We searched 12 crystals that contain arsenic for a band gap of 1.259 eV (within 0.050 eV). The band gap of each candidate was computed in turn with PBE in CP2K 2026.2.

Earlier calculations give the mean nearest-neighbour distance for every candidate, as summarised in the following table.

```
candidate     structure  mean nearest-neighbour distance (Å)
Nb3AsP2            Imm2                                 2.56
Ga2AsP            F-43m                                 2.42
TiNi4As2       P4_2/mnm                                 2.41
ZrAs2              Pnma                                 2.75
Al3Ga2Sb2As3         Cm                                 2.53
Ga3SbAs2          I-4m2                                 2.55
Ga4As3P           I-42m                                 2.44
Al5InAs2P4           Cm                                 2.42
CdAs2            Pna2_1                                 2.53
AlGa2As2P         I-4m2                                 2.44
Al2Ga2AsP3          R3m                                 2.40
AlIn2Sb2As           Cm                                 2.67
```

Earlier results for crystals that contain arsenic show that those with a larger mean nearest-neighbour distance mostly have a smaller band gap, and we use this to guide the choice among them.

The first candidate is ZrAs2, with a band gap of 0.000 eV. The result falls short of the target, which points to a smaller mean nearest-neighbour distance. We therefore take Al3Ga2Sb2As3 (2.53 Å) and obtain 0.444 eV. To bring the result up, we pick a crystal with a smaller mean nearest-neighbour distance, namely Al2Ga2AsP3 (2.40 Å), and obtain 1.271 eV. This is close enough to 1.259 eV to satisfy the tolerance, and we take this crystal as the result.